The biaxial strain in the (001) plane at which the band gap of TaAgO3 (cubic perovskite) attains 3.20 eV, to within 0.02 eV, is to be determined. For this purpose, calculations are carried out with HSEsol using VASP 6.6.1. The crystal structures had been relaxed beforehand with PBEsol. The settings open to calculation are restricted to 0, +1.5, +3 and +4.5 %.

The search is begun at 0 %, where 3.34 eV is obtained. A value that is too high was obtained in the first run, which used the end point of the range of settings. The remaining settings all lie on one side of it, and +1.5 % is taken next. It gives 3.24 eV. A further step in the same direction is needed, and the run at +3 % gives 3.14 eV. No setting meets the tolerance. The settings +1.5 % and +3 % are neighbours, and their results enclose the target of 3.20 eV without either coming close enough. Of the two, +1.5 % comes closest, giving 3.24 eV. Interpolating linearly between them, the target would be reached at about +2.1 %.